# A search over the biaxial strain in the (001) plane for a chosen band gap of BeO (P4_2/mnm)

Using PBEsol in VASP, we seek the biaxial strain in the (001) plane for which the band gap of BeO (P4_2/mnm) comes to 6.929 eV, allowing a tolerance of 0.010 eV. Runs were possible at -1, -0.5, 0, +0.5 and +1 % and at no other settings, which limits the question to these points.

The first run, at +0.5 %, gives 6.994 eV. The result lies above the target, and with only one run the direction is unknown, so a second run follows at +1 %, giving 6.935 eV. This lies within the tolerance, so the search ends here.